The task is to find which of 14 crystals of four elements has a refractive index of 2.44, to within 0.03. The refractive index is calculated for one candidate at a time with r2SCAN in the unnamed code.

Previous calculations provide the minimum direct gap for each candidate, as follows.

| candidate | structure | minimum direct gap (eV) |
|---|---|---|
| TaNbAg2O6 | R-3 | 1.98 |
| Si2GeSnO8 | P1 | 3.92 |
| Al2SiGeO7 | Cm | 4.55 |
| LiGeBO4 | I-4 | 5.85 |
| ZrHfSi2O8 | Cm | 4.98 |
| CuCSN | P6_3mc | 2.66 |
| BaCaZr2O6 | Amm2 | 4.27 |
| TaNbBi2O8 | P2 | 2.71 |
| ZnBeGe2N4 | I-4 | 2.91 |
| Ca2TaAlO6 | Fm-3m | 4.15 |
| Ba3CaNb2O9 | P-3m1 | 3.44 |
| NaTi2BiO6 | R3 | 3.19 |
| Mg2SiGeO6 | R3 | 5.78 |
| La2MgTiO6 | R-3 | 3.77 |

Among crystals of four elements, a larger minimum direct gap has generally gone with a lower refractive index in earlier results, and the search is steered accordingly.

The first candidate is Mg2SiGeO6, with a refractive index of 1.79. This is below the target, so a crystal with a smaller minimum direct gap was chosen next: NaTi2BiO6, whose minimum direct gap is 3.19 eV. It gives 2.43. The result lies within tolerance of the target of 2.44, so the search closes with this crystal.